The question is at which strain along [0001] under uniaxial stress the minimum direct gap of Si3Ge3N8 (P-6) reaches 3.119 eV, within 0.010 eV. I answered it with PBEsol calculations in VASP 6.6.1. Runs are only possible at 0, +1, +2 and +3 %, so I'll stick to those.

At 0 % the first calculation gives 3.188 eV. With the first run placed at one end of the range of settings and its result too high, all remaining candidates lie on a single side. Among them, +1 % comes next, and it gives 3.149 eV. Linearly, the last two runs point to about +1.8 %. I used +2 %, the nearest available setting, which comes out at 3.094 eV. The target of 3.119 eV lies between the results for +1 % and +2 %, which are neighbouring settings, but neither result is within the tolerance. The closer one is +2 %, with 3.094 eV. A straight line between the two results reaches the target at about +1.5 %.